## Screening crystals of space group R3m that contain nitrogen for a target formation energy

The search covers 12 crystals of space group R3m that contain nitrogen for a formation energy of -1.2536 eV/atom ± 0.0400 eV/atom. Each candidate is calculated separately with PBE in the unnamed code.

For each candidate, the volume per atom is available from earlier calculations. The values are as follows.

```
candidate,volume per atom (Å³)
YSc2InN4,12.671
HfTi4Al2N7,9.629
HfTa2Nb2N5,10.980
YSc2GaN4,11.841
Al2In3N5,13.807
Al2Ga2AsN3,13.499
YSc3GaN5,11.770
HfTi4Cr2N7,9.704
HfVCN,10.535
AlGa7As6N2,20.436
Ti4V2MoN7,9.399
HfTaCN,11.560
```

The choice is guided by earlier results for crystals of space group R3m that contain nitrogen: where the volume per atom is larger, the formation energy is mostly higher as well.

The search starts with AlGa7As6N2: formation energy is -0.1860 eV/atom. The value is too high. YSc2InN4, whose volume per atom is smaller at 12.671 Å³, gives -1.2453 eV/atom. That meets the target within the tolerance. This crystal is the one sought, and the search ends here.